This search looks for the strain along [0001] under uniaxial stress that brings the mean nearest-neighbour distance of Ga5InAs6 (P3m1) to 2.437 Å within 0.002 Å. All runs use r2SCAN in the unnamed code. For now, the runs are limited to the settings -3, -2, -1 and 0 %.

The search begins at 0 %, which gives 2.471 Å. At present the value is too high. Physics tells us that stretching a crystal usually moves its atoms apart, so -2 % comes next. Its result is 2.447 Å. The linear estimate through the last two points is about -2.8 %. At -3 %, the nearest setting available, the result is 2.436 Å. Being within the tolerance, this result concludes the search.